Which of these 16 films with (11-20) faces has a density of states near the Fermi level of 0.47 states/eV per atom, within 0.02 states/eV per atom? Each candidate is calculated in turn, with PBEsol in the unnamed code.

Each candidate has a known mean nearest-neighbour distance from earlier work. The values are these:

```
candidate           crystal structure                     film  mean nearest-neighbour distance (Å)
HfTiCN(11-20)                    R-3m                    6.3 Å                               2.0427
HfTaC2(11-20)                    R-3m                    6.4 Å                               2.1109
NiS(11-20)                        R3m                   18.8 Å                               2.1965
TaNbC(11-20)                     P3m1                    6.2 Å                               2.1014
LaYAl6(11-20)                   P-6m2                    6.4 Å                               2.8081
Si3C(11-20)                         –   8 Å, Si at the surface                               1.9949
TiWC2(11-20)                        –   8 Å, Ti at the surface                               2.0768
Fe2Si(11-20)                    P-3m1                    3.9 Å                               2.3910
MoGeC2(11-20)                    P3m1                    8.0 Å                               1.9373
WSiC2(11-20)                      R3m                    9.3 Å                               1.8942
Nb2Mo5B14(11-20)                    –  11 Å, Nb at the surface                               1.9397
Zr4Ta6C5(11-20)                     –   8 Å, Zr at the surface                               2.1364
InCo3Ni3Pd2(11-20)                  –   8 Å, In at the surface                               2.4004
Ti2SeS(11-20)                   P-6m2                    9.8 Å                               2.4178
TiAlMoC(11-20)                  P-3m1                    4.5 Å                               2.1963
TiW2CN2(11-20)                  P-6m2                    4.3 Å                               2.0341
```

For films with (11-20) faces, a larger mean nearest-neighbour distance mostly goes with a higher density of states near the Fermi level. We use this to pick the next candidate.

Zr4Ta6C5(11-20) is calculated first. It gives 0.88 states/eV per atom. The result is above the target. So the next pick is WSiC2(11-20), with a smaller mean nearest-neighbour distance of 1.8942 Å. It gives 0.40 states/eV per atom. The last two results define a straight line. It meets the target near a mean nearest-neighbour distance of 1.9295 Å. Closest left: MoGeC2(11-20), at 1.9373 Å, giving 0.33 states/eV per atom. MoGeC2(11-20) breaks the rule of thumb. Its result lies further from the target. Other factors besides the mean nearest-neighbour distance matter. The search continues. Since the result is too low, the next candidate has a larger mean nearest-neighbour distance. This is TiWC2(11-20), with 2.0768 Å. Its result: 0.51 states/eV per atom. Draw a straight line through the last two results. The target falls at a mean nearest-neighbour distance of roughly 2.0458 Å. Next: HfTiCN(11-20), with 2.0427 Å. It gives 0.46 states/eV per atom. This is the crystal that was sought.